# Finding a crystal with a set effective hole mass among crystals of four elements

The question was which of 9 crystals of four elements has an effective hole mass of 0.5 mₑ, within 0.1 mₑ. We calculated the effective hole mass for one candidate at a time with PW91 in PySCF 2.15.1. All calculations started from structures that had been relaxed with PBEsol. Values of band gap for all candidates were available from earlier calculations:

```
candidate  structure  band gap (eV)
YAl2GaN4       P-42m           1.86
ScAl2GaO6         R3           4.72
Cs2SnPbI6     P4/mmm           0.61
SrTi2PbO6       P4mm           1.87
CdSiCS          P3m1           0.68
Tl2SnPbI6     P4/mmm           0.48
GePbSeS       Pmc2_1           0.76
ScAl2GaN4      P-42m           3.00
AlIn2SbP2       Imm2           0.32
```

Earlier results for crystals of four elements showed that those with a larger band gap mostly have a larger effective hole mass. This guided the choice of candidates.

For ScAl2GaN4, the first candidate, the result was 2.3 mₑ. The value was above the target. We moved to a smaller band gap and took AlIn2SbP2 (0.32 eV), which gave 0.1 mₑ. From a linear estimate through the last two results, the target lay near a band gap of 0.81 eV. Of the candidates left, GePbSeS came closest with 0.76 eV. It gave 0.5 mₑ. This crystal met 0.5 mₑ, which ended the search after three runs.